We want to know at which thickness of a film with (11-20) faces the ionisation energy of AlGaPN (P3m1) comes to 5.401 eV, give or take 0.030 eV. The calculations were done with PBEsol in Quantum ESPRESSO 7.5. Keep in mind that we can run it at 3.5, 5.2, 7 and 8.7 Å, and at no other setting.

The first setting tried was 8.7 Å, and it gave 5.001 eV.

The first run was at one end of the available settings, and its result came out too low. That leaves only the settings on one side, so the next run used 5.2 Å, which gives 5.383 eV.

This result is close enough to 5.401 eV, so no further runs are needed. The search took two runs in total.